The aim is to find the pressure at which MnFeNi6 (P4/mmm) reaches a maximum atomic spin moment of 3.43 μB, to within 0.01 μB. We use PBEsol calculations, run in CP2K. The workflow supports runs at 0, 2, 4 and 8 GPa and at no other settings.

To begin with, we calculate at 0 GPa and get 3.45 μB. A first run at the outermost setting gave a value that was too high. The only way to go from there is toward the other end, so we tried 2 GPa next and got 3.42 μB. With that, the result is within the tolerance and the search is done.